### Searching among point defects in crystals that contain silver for a target defect formation energy

I searched 8 point defects in crystals that contain silver for one with a defect formation energy of 1.06 eV, allowing 0.07 eV either way. The defect formation energy of each candidate came from a separate LDA calculation in CP2K. The table below lists the maximum shift of a host atom for each candidate, as known from earlier calculations.

| candidate | crystal structure | defect | max. shift of a host atom (Å) |
|---|---|---|---|
| Ag4SnBi | F-43m | Ag vacancy, cell of 23 atoms | 0.15 |
| Ag2O | P4_2/nnm | O vacancy, +1.5% biaxial strain in the (001) plane, cell of 23 atoms | 0.36 |
| AgInTe2 | P-4m2 | Te vacancy, cell of 31 atoms | 0.68 |
| CuAgHgSnTe4 | I-4 | Sn vacancy, cell of 31 atoms | 0.37 |
| AgBiS2 | R-3m | Bi vacancy, cell of 27 atoms | 0.27 |
| AlAg | R-3m | Ag-on-Al antisite, cell of 32 atoms | 0.08 |
| La3AgSiS7 | P6_3 | La interstitial, cell of 25 atoms | 1.11 |
| AgCl | rock salt | Ag interstitial, cell of 33 atoms | 1.10 |

Earlier results for point defects in crystals that contain silver show that those with a larger maximum shift of a host atom mostly have a higher defect formation energy. That gives a sensible way to choose which candidate to try.

The first candidate is the La interstitial in La3AgSiS7, and its defect formation energy comes out at 1.32 eV.

The value is too high. Going to a smaller maximum shift of a host atom leads to the Ag interstitial in AgCl at 1.10 Å, which gives 1.07 eV.

At 1.07 eV, the result for the Ag interstitial in AgCl is within the tolerance, and the search stops after two runs.